Minimum direct gap of GeSnTeSe (Pm) as a function of pressure

At which pressure does the minimum direct gap of GeSnTeSe (Pm) equal 0.880 eV, within 0.010 eV? The question is answered by TASK calculations in GPAW 26.7.0. These calculations used structures relaxed in advance with rev-vdW-DF2. No settings other than 0, 0.5, 1 and 1.5 GPa are accessible to calculation.

A first calculation at 0 GPa gives a value of 1.120 eV. At the limit of the range the value obtained was higher than required. The search therefore moves inward to 1 GPa, for which the calculation gives 0.960 eV. A straight line through the last two runs reaches the target at about 1.50 GPa. The nearest available setting, 1.5 GPa, gives 0.886 eV. As this is within the tolerance of the target value, no further runs were made. The search required three runs.